Using MGGAC in VASP 6.6.1, we calculate the minimum direct gap of 10 crystals of three elements one at a time until one reaches 3.0 eV, within 0.1 eV. HSE06 supplies the relaxed structures on which these calculations rest.

We already know the mean atomic mass of every candidate, as the table shows.

| candidate | structure | mean atomic mass (u) |
|---|---|---|
| Ca2PbO4 | I4/mmm | 50.2 |
| ZnGeO3 | R-3 | 37.2 |
| Li3NbO4 | I-43m | 22.2 |
| ZnGeSe3 | R-3 | 75.0 |
| CaTiO3 | I4/mcm | 27.2 |
| Ge2Bi2Te5 | Cm | 133.5 |
| Ca2SnO4 | I4/mmm | 37.6 |
| BaSrO2 | P-3m1 | 64.2 |
| LaAlO3 | R-3c | 42.8 |
| AlCuO2 | P6_3/mmc | 30.6 |

Earlier results for crystals of three elements show that those with a higher mean atomic mass mostly have a smaller minimum direct gap. We use this to guide the choice. Our first choice, AlCuO2, yields 2.8 eV. We need a higher value, so we choose CaTiO3, with a lower mean atomic mass of 27.2 u. Its result is 3.0 eV. This is the crystal we are looking for, so the search stops here.